The aim is to find the biaxial strain in the (0001) plane at which Si3Sn5 (P3m1) has a mean nearest-neighbour distance of 2.602 Å, within 0.001 Å. The mean nearest-neighbour distance is calculated with MACE-MPA-0 in MACE. The available settings are limited to -1.5, -0.75, 0, +0.75 and +1.5 %.

A first calculation at 0 % gives 2.608 Å.

Given that stretching a crystal usually moves its atoms apart and that the present value is too high, the next run uses -0.75 %. Its result is 2.602 Å.

The target value 2.602 Å is reached within the tolerance, which ends the search.